Determination of the biaxial strain in the (10-10) plane at which Cd (hcp) attains a prescribed density

For Cd (hcp), the biaxial strain in the (10-10) plane is sought at which the density amounts to 8.84 g/cm³, with a tolerance of 0.01 g/cm³. Calculations with PET-OMAD-S in UPET serve to find it. The settings open to calculation are restricted to -1.5, -0.75, 0, +0.75 and +1.5 %.

The first run, at 0 %, gives 8.90 g/cm³. The value obtained so far is too high. Since stretching a crystal usually lowers its density, the next run is made at +1.5 %, which gives 8.76 g/cm³. A straight line drawn through the last two points meets the target at about +0.64 %. The next run is carried out at the nearest available setting, +0.75 %, with the result 8.84 g/cm³. The deviation from the target of 8.84 g/cm³ is within the tolerance, so the search stops here, after three runs in all.